This search looks for the share of Ga replaced by Al giving Ga2TeSeS (Cc) a refractive index at 589 nm of 3.25, with a tolerance of 0.03. Each run is a PBEsol calculation in VASP. The set-up allows 0, 25, 50, 75 and 100 % only, so any answer has to come from one of these.

First run at 0 %: 3.49. As the opening run used the end-most setting and the result was too high, the search can only go one way from here. 50 % gave 3.24. That is within the tolerance of the target, so the search stops here after two runs. Exactly 3.25 would fall at about 48.0 %, interpolating between the runs.